This section determines the biaxial strain in the (0001) plane required for LuYO3 (P3m1) to reach a strain normal to the plane of −1.6 % within 0.3 %. All runs were performed in GPAW at the PBE level. Runs can be carried out at -3, -1.5, +1.5 and +3 % and at no other settings.

The first setting tested was −1.5 %, giving 1.6 %. It is known that a crystal that is stretched in a plane usually gets thinner across it. Because the current value is too high, +3 % was chosen next, and it yielded −3.2 %. A linear estimate from the last two results places the target near +1.5 %. The closest available setting is +1.5 %, which gave −1.6 %. This is within the tolerance of the target, and the search was ended after three runs.